Finding the pressure that gives H12C22SN2O2 (P-1) a wanted minimum direct gap

We want the minimum direct gap of H12C22SN2O2 (P-1) to come to 1.94 eV, within 0.04 eV, by changing the pressure. Calculations with DSH in VASP 6.6.1 show when it does. The crystal structures were relaxed beforehand with another method, rVV10. Only the settings 0, 1, 2, 3 and 4 GPa are available for runs.

We start at 0 GPa and get 2.58 eV. The first result, taken at an end of the range, was too high. That leaves settings on one side only, so we go on with 2 GPa, which yields 2.13 eV. From the last two runs, a linear estimate puts the target at about 2.8 GPa. At 3 GPa, the nearest available setting, the result is 1.95 eV. This is within the tolerance, so the search stops here.